# Identifying a crystal with a set minimum optical phonon frequency among crystals that contain arsenic

Using GPAW with PBEsol, minimum optical phonon frequency is calculated candidate by candidate to find which of 9 crystals that contain arsenic reaches 48.36 cm⁻¹ within 3.00 cm⁻¹. From earlier calculations, the bulk modulus of every candidate is already known and is given in the following table.

| candidate | structure | bulk modulus (GPa) |
|---|---|---|
| Al2GaSbAs2 | I-4m2 | 64 |
| GaIn2SbAs2 | I-4m2 | 55 |
| TaAsP | C2/m | 158 |
| Sr2AgPtAs2 | P-6m2 | 69 |
| ZnSnAsP | P3m1 | 62 |
| Al3SbAsP | P3m1 | 68 |
| AuSiAs | half-Heusler | 109 |
| Ga6SbAs5 | P31m | 67 |
| Al3In2AsP4 | Imm2 | 76 |

Earlier results for crystals that contain arsenic indicate that those with a higher bulk modulus mostly have a higher minimum optical phonon frequency, which is used to guide the search. Starting with AuSiAs yields 143.35 cm⁻¹. Since the value is too high, GaIn2SbAs2 is tried next, having a lower bulk modulus of 55 GPa. It yields 39.23 cm⁻¹. Linear estimation from the latest pair suggests a bulk modulus near 60 GPa, so ZnSnAsP (62 GPa) is next, yielding 48.14 cm⁻¹. Matching the target of 48.36 cm⁻¹, this crystal is the one sought, found after three runs.